The aim is to find, by calculation with PET-OMAD-S in UPET 0.3.1, the pressure for which the lattice parameter a of Cd3Cu3P4 (P-42m) equals 5.6996 Å within 0.0070 Å. Calculations are available at 0, 2, 4, 6 and 8 GPa and at no other settings.

The search opens with a run at 8 GPa, which gives 5.6387 Å. The value so far is too low. Since pressure usually shortens the lattice parameters, the next setting is 4 GPa, which gives 5.6959 Å. Here the result agrees with the target of 5.6996 Å to within the tolerance, and the search closes after two runs.